The question here concerns YNiSb (half-Heusler): for what biaxial strain in the (001) plane is its in-plane stress equal to 2.0 GPa, within 0.4 GPa? I address it with SCAN, as implemented in GPAW 26.7.0. The available data are limited to the settings -1.6, -0.8, +0.8 and +1.6 %.

I started the search at −0.8 %, where the value comes out as −2.0 GPa.

The search has so far produced a value that is too low. As more stretching needs more tensile stress, the setting to try next is +0.8 %. Its result is 1.9 GPa.

With this result inside the tolerance, no further runs are needed. The search took two runs.